### Finding a target change in volume per atom among point defects in crystals that contain nitrogen

Among 11 point defects in crystals that contain nitrogen, we look for one with a change in volume per atom of 3.1 %, within 0.2 %. We calculate candidates one by one with PBE in VASP.

The table lists the distance to the site's neighbours of every candidate, taken from earlier calculations.

| candidate | crystal structure | defect | mean distance to neighbours (Å) |
|---|---|---|---|
| ScAl3N4 | Pmm2 | 8.33% Si | 1.794 |
| SiGeSn4N8 | Pm | 25% Al | 1.903 |
| ScN | rock salt | 12.5% C | 2.281 |
| TaWN2 | P-6m2 | 12.5% O | 2.297 |
| Si2N2O | Cmc2_1 | B-doped, cell of 30 atoms | 1.563 |
| ZrHf3Nb2N6 | P3m1 | P-doped, cell of 36 atoms | 2.447 |
| Si3Ge3N8 | P-6 | B-doped, cell of 28 atoms | 1.624 |
| InN | wurtzite | Ga-doped, cell of 36 atoms | 2.013 |
| Sc2AlN3 | Immm | 16.7% C | 2.214 |
| HfTi2CN2 | I4/mmm | Pb-doped, cell of 30 atoms | 2.413 |
| AlGa5N6 | R3 | Zn-doped, cell of 24 atoms | 2.037 |

Among point defects in crystals that contain nitrogen, a larger distance to the site's neighbours mostly goes with a larger change in volume per atom, according to earlier results. This guides our next pick.

Our first choice, Sc2AlN3 with 16.7% C, yields 1.9 %. We need a higher value, so we choose TaWN2 with 12.5% O, with a larger distance to the site's neighbours of 2.297 Å. Its result is 1.5 %. The value for TaWN2 with 12.5% O departs from the target, against expectation. We keep in mind that the distance to the site's neighbours is only a guide, and go on. We need a higher value, so we choose P-doped ZrHf3Nb2N6, with a larger distance to the site's neighbours of 2.447 Å. Its result is 3.0 %. P-doped ZrHf3Nb2N6 meets the target with 3.0 %, after three runs.